The minimum direct gap of crystals that contain nitrogen and a search for a chosen value

Which of 11 crystals that contain nitrogen has a minimum direct gap of 1.08 eV, within 0.10 eV? To find out, we calculate the minimum direct gap with r2SCAN in GPAW, one candidate at a time. The structures themselves come from an earlier relaxation with PBE, not from the method used for the properties.

For each candidate we already know the mean atomic mass, as the following table shows.

| candidate | structure | mean atomic mass (u) |
|---|---|---|
| Al5InN6 | P2/m | 27.8 |
| Al5BN6 | R3 | 19.1 |
| YAlIn2N4 | P3m1 | 50.2 |
| ZnSiN2 | P3m1 | 30.4 |
| Ga3InN4 | P-43m | 47.5 |
| GaAl3N4 | P3m1 | 25.8 |
| ScGaN2 | P3m1 | 35.7 |
| YIn2N3 | P-3m1 | 60.1 |
| Ga5InN6 | P2/m | 45.6 |
| ScAlIn2N4 | P3m1 | 44.7 |
| Cd2SiSnN4 | Pc | 53.5 |

Our choice was guided by earlier results for crystals that contain nitrogen, which show that those with a higher mean atomic mass mostly have a smaller minimum direct gap.

We start with Ga5InN6. Its minimum direct gap is 1.63 eV. That is too high. The next candidate should have a higher mean atomic mass, so we choose YAlIn2N4, with 50.2 u, and obtain 1.05 eV. This crystal is therefore the one we set out to find, with 1.08 eV as the target, and no further candidates needed checking.